# Adjusting biaxial strain in the (0001) plane in TiSiC2 (P3m1) until the volume per atom matches the target

Target for TiSiC2 (P3m1): a volume per atom of 11.10 Å³, within 0.01 Å³. I change the biaxial strain in the (0001) plane and calculate each setting with LDA in CP2K. The settings open to me are -2.4, -1.2, 0 and +1.2 %, and nothing else.

I started at 0 % and got 11.19 Å³. The current value is too high, and stretching a crystal usually gives it more volume. That points me to -2.4 %, which came out at 10.98 Å³. A straight line through the last two runs reaches the target at about -1.0 %. The nearest setting available is -1.2 %, which gives 11.10 Å³. Good enough: the result is within tolerance, and I made three runs in total.